## Worked exercise: searching films with (111) faces that contain indium for a given work function

Exercise: search 11 films with (111) faces that contain indium for a work function of 3.848 eV. The tolerance is 0.020 eV. We calculate one candidate at a time with PBEsol in GPAW 26.7.0.

Before starting, we collect the mean nearest-neighbour distance of each candidate. These results come from earlier calculations and appear in the table below.

```
candidate	crystal structure	film	mean nearest-neighbour distance (Å)
Sc3In(111)	Cu3Au type	10.3 Å	3.12
Ga4In2Au3(111)	–	10 Å, In at the surface	2.67
In2Pt(111)	–	15 Å, In at the surface	2.75
ScIn3(111)	Cu3Au type	5.1 Å	2.99
InAg3(111)	Cu3Au type	4.8 Å	2.92
Al6InAg(111)	–	9 Å, In at the surface	2.83
LaIn3(111)	–	8 Å, In at the surface	3.19
Y2Al3In3(111)	–	10 Å, Al at the surface	3.02
Y2In3Tl3(111)	–	10 Å, Tl at the surface	3.17
In3Pt2Sn(111)	–	15 Å, Sn at the surface	2.75
In4Au3Si2(111)	–	11 Å, Si at the surface	2.79
```

Earlier results give us a guide for films with (111) faces that contain indium. In them, the mean nearest-neighbour distance and the work function mostly move in opposite directions. So a larger mean nearest-neighbour distance points to a smaller work function.

A first calculation for InAg3(111) yields a work function of 4.407 eV. We are above the target. We therefore move to a larger mean nearest-neighbour distance. The candidate LaIn3(111) has 3.19 Å and gives 3.553 eV. A straight line through the last two results puts the target at a mean nearest-neighbour distance of about 3.10 Å. Of the remaining crystals, Sc3In(111) comes nearest, with 3.12 Å. It gives 3.815 eV. Too low. Next comes Y2Al3In3(111), with a smaller mean nearest-neighbour distance of 3.02 Å. It yields 3.865 eV. This lies within the tolerance. The search therefore stops at this crystal.